To locate the biaxial strain in the (001) plane giving a density of 4.142 g/cm³ (within 0.005 g/cm³) for GaP (zinc blende), a series of PBEsol calculations was run in VASP. The grid of settings comprised -1, -0.5, 0, +0.5 and +1 % only.

At 0 %, the initial calculation yielded 4.165 g/cm³. The value obtained so far was too high. Since stretching a crystal usually lowers its density, the next run used +1 %, which gave 4.120 g/cm³. A straight line through the last two runs reached the target at about +0.51 %. The nearest available setting was +0.5 %, which gave 4.143 g/cm³. The result met the target of 4.142 g/cm³ within the tolerance, so no further runs were made.